13 crystals that contain potassium are candidates. Target band gap: 2.6 eV, within 0.3 eV. Each is calculated in turn with GLLB-SC in GPAW 26.7.0. Structures were relaxed beforehand with r2SCAN.

Known mean atomic mass of the candidates:

| candidate | mean atomic mass (u) |
|---|---|
| KSn2Br5 (I4/mcm) | 84.5 |
| KCl (CsCl type) | 37.3 |
| K3InF6 (Fm-3m) | 34.6 |
| K2PtC2 (P-3m1) | 59.5 |
| KSb2 (C2/m) | 94.2 |
| KCaCO3F (P-6m2) | 22.6 |
| KTaO3 (Cmmm) | 53.6 |
| K3ScCl6 (Fm-3m) | 37.5 |
| KScHf2O6 (Amm2) | 53.7 |
| K3InCl6 (Fm-3m) | 44.5 |
| Rb2KAsF6 (Fm-3m) | 39.9 |
| K2S (antifluorite) | 36.8 |
| K2AgSbCl6 (Fm-3m) | 52.1 |

Among crystals that contain potassium, a higher mean atomic mass has mostly gone with a smaller band gap in earlier results. The choice follows this.

Beginning with K3ScCl6, the result is 7.1 eV. This is too high, so a crystal with a higher mean atomic mass is taken next: K2PtC2, whose mean atomic mass is 59.5 u. It gives 2.5 eV. That meets the target. The search ends with this crystal after two runs.